# Crystals that contain carbon: selection by effective electron mass

The aim is to find, among 12 crystals that contain carbon, one with an effective electron mass of 0.38 mₑ to within 0.03 mₑ. Candidates are calculated one after another using PBEsol in Quantum ESPRESSO.

Each candidate's band gap, from earlier calculations, appears in the table below.

<table>
<tr><th>candidate</th><th>band gap (eV)</th></tr>
<tr><td>Rb2PtC2 (P-3m1)</td><td>1.0</td></tr>
<tr><td>Al5Ga5C6N2 (P3m1)</td><td>0.6</td></tr>
<tr><td>Si3CN4 (Pm)</td><td>0.8</td></tr>
<tr><td>Mg2Ag2CS (P4mm)</td><td>0.4</td></tr>
<tr><td>SiCN2 (Pmn2_1)</td><td>1.4</td></tr>
<tr><td>LaCO (C2/m)</td><td>2.9</td></tr>
<tr><td>LiAgCO3 (P2_1)</td><td>1.8</td></tr>
<tr><td>CaMgSiCO6 (R3)</td><td>4.1</td></tr>
<tr><td>Rb2PdC2 (P-3m1)</td><td>1.5</td></tr>
<tr><td>BPC2 (P222_1)</td><td>0.6</td></tr>
<tr><td>Sr2SiCN4 (C2/m)</td><td>1.5</td></tr>
<tr><td>Al2CS (I-42d)</td><td>1.5</td></tr>
</table>

For crystals that contain carbon, earlier results indicate that the effective electron mass is mostly larger where the band gap is larger. This trend guides the choice. The first candidate is LiAgCO3, with a calculated effective electron mass of 0.96 mₑ. A smaller band gap is needed after this high result, and Mg2Ag2CS, at 0.4 eV, is calculated next, giving 0.12 mₑ. Joining the last two results by a straight line gives a band gap of roughly 0.8 eV for the target. With a band gap of 0.8 eV, Si3CN4 is the closest of those left, and its result is 0.51 mₑ. Too high a result leads to Al5Ga5C6N2, a candidate with a smaller band gap (0.6 eV). The calculation gives 0.37 mₑ. This crystal is therefore the one sought, and the search ends.